Locating a desired effective electron mass among crystals of space group R-3m

The question here is which of 14 crystals of space group R-3m has an effective electron mass of 0.74 mₑ, within 0.02 mₑ. I calculated the effective electron mass for one candidate at a time with PBE in SIESTA. For each candidate, the band gap was already available from earlier calculations. These values are as follows.

\begin{tabular}{lr}
\hline
candidate & band gap (eV) \\
\hline
ScZn2Al3O8 & 3.52 \\
YSc2InN4 & 0.73 \\
AlCuSe2 & 1.21 \\
Ca2MgP2O8 & 4.69 \\
Ba3Ta2O8 & 4.42 \\
Zn2Al3InO8 & 2.65 \\
NaYF4 & 6.76 \\
SiGe5N8 & 1.78 \\
YCuO2 & 2.59 \\
NaLiP2F12 & 6.90 \\
Sr2BN2Cl & 2.49 \\
CaCN2 & 3.66 \\
Zr3Hf2O10 & 3.32 \\
InTlS2 & 0.56 \\
\hline
\end{tabular}

Among crystals of space group R-3m, a larger band gap has mostly gone with a larger effective electron mass in earlier results. This guided the choice of candidates.

A first calculation for Ca2MgP2O8 gave 0.45 mₑ. This is too low, so I turned to a crystal with a larger band gap: NaLiP2F12, whose band gap is 6.90 eV. It gave 0.73 mₑ. That places the crystal within the tolerance, and the search among the candidates ended there.